The aim here is a mean nearest-neighbour distance of 2.2699 Å for VCoSi (half-Heusler), accurate to 0.0050 Å, and the setting to vary is the thickness of a film with (110) faces. All runs use PBE in the unnamed code. It is worth stating the constraint explicitly: the only settings available for runs are 3.8, 7.7, 11.5 and 15.3 Å.

A first run at 15.3 Å yields 2.3062 Å. With the first run at one end of the range and its value too high, there is only one direction left to search. 7.7 Å comes next and yields 2.2680 Å. The value at 7.7 Å, 2.2680 Å, meets the target of 2.2699 Å, so we stop after two runs.